The question: which of 12 crystals that contain zinc has a Young's modulus of 126.6 GPa, within 5.0 GPa? The Young's modulus is calculated with MACE-MPA-0 in MACE 0.3.16, one candidate at a time. Earlier calculations give the mean nearest-neighbour distance of each candidate. The table lists these values.

```
candidate         structure  mean nearest-neighbour distance (Å)
Zn2GaAgO4              P2/m                               2.0323
Ca2ZnCdO4             P-42m                               2.1251
Zn6CuO7                 R3m                               1.9962
ZnBe10CdO12              P1                               1.6780
Zn3CdSeS3              Amm2                               2.4173
Zn4Hg4TeSe3S4          P3m1                               2.4612
Zn2GePbO6                R3                               1.9828
MgZnCd2S4              P3m1                               2.4525
MgZn4CdO6              P3m1                               2.0146
Mg5ZnAl3GaO12            Cm                               1.9457
Ca3ZnO4               Pm-3m                               2.3622
ZnAlPd         half-Heusler                               2.5758
```

Among crystals that contain zinc, a larger mean nearest-neighbour distance mostly goes with a lower Young's modulus. Earlier results show this. It guides which candidate to try next.

We start with ZnBe10CdO12. The result is 230.3 GPa.

Above the target, so we move to a larger mean nearest-neighbour distance. Ca2ZnCdO4 (2.1251 Å) yields 59.0 GPa.

The linear estimate from the last two results is a mean nearest-neighbour distance of about 1.9487 Å. Among the remaining candidates, Mg5ZnAl3GaO12 is nearest, with 1.9457 Å. The result is 128.3 GPa.

This is the crystal we wanted. No further candidates are needed.